The question here is at which pressure the lattice parameter c of InAgAu2Sn (P3m1) reaches 5.9420 Å, within 0.0100 Å. Calculations with PBE in GPAW are used to answer it. Calculations can be run only at the following settings: 0, 2, 4 and 6 GPa.

Starting at 6 GPa, the calculation gives 5.8635 Å. So far the result is too low. It is known that pressure usually shortens the lattice parameters, and this points to 2 GPa as the next setting. That run gives 6.0153 Å. From the last two runs, a linear estimate places the target near 3.9 GPa. The run at 4 GPa, the nearest available setting, gives 5.9378 Å. This is within the tolerance, so the search ends here after three runs.